Here is how I searched 14 crystals of space group P4/mmm for a net spin moment per atom of 1.20 μB, to within 0.05 μB. Each candidate was calculated separately with PBE in SIESTA. I should mention that the geometries were relaxed beforehand with PBEsol.

I already had the density of states near the Fermi level of every candidate from previous calculations, listed below.

| candidate | DOS within 0.2 eV of the Fermi level (states/eV per atom) |
|---|---|
| Fe5Co2Ni2Pt | 1.09 |
| TiAg2Au | 0.67 |
| Sr2MnCoO6 | 0.57 |
| LiTiCo6C2 | 0.62 |
| Fe2Ni5Pt | 0.74 |
| Ca2MnCoO6 | 0.57 |
| Ba2TiRuO6 | 0.38 |
| Ca2VMnO6 | 0.21 |
| Sr2FeCoO6 | 0.35 |
| La2AlCoO6 | 0.35 |
| La2VFeO6 | 0.45 |
| MnFeNi6 | 0.69 |
| MnFeCo6 | 1.43 |
| Ba2MnCoO6 | 0.57 |

I chose with one rule in mind: for crystals of space group P4/mmm, earlier results show the density of states near the Fermi level and the net spin moment per atom mostly rise together, so a higher density of states near the Fermi level points to a larger net spin moment per atom.

1. First up was MnFeCo6, at 1.44 μB.
2. That was too high. I tried Fe5Co2Ni2Pt next, with a density of states near the Fermi level of 1.09 states/eV per atom, which is lower, and found 1.89 μB.
3. This didn't follow the rule: Fe5Co2Ni2Pt took me further from the target. Evidently density of states near the Fermi level doesn't decide everything, so I continued. We are above the target. Next is MnFeNi6, with a lower density of states near the Fermi level of 0.69 states/eV per atom. Its result is 1.23 μB.

So this is the crystal I was looking for, and I stopped after three runs.